## Minimum direct gap of GeO2 (rutile) as a function of biaxial strain in the (001) plane

Which biaxial strain in the (001) plane gives GeO2 (rutile) a minimum direct gap of 3.559 eV, within 0.020 eV? This is found by calculation, with HSE06@PBE in GPAW 26.7.0. Relaxation of the structures was done first, with PBEsol. The choice is restricted to -2, -1, 0, +1 and +2 %.

First run at 0 %: the result is 3.315 eV. This falls short, but a single run gives no direction. A second run, at -2 %, gives 3.566 eV. That meets the target of 3.559 eV within the tolerance, so no further runs are needed. By interpolation, the setting for exactly 3.559 eV is about -1.94 %.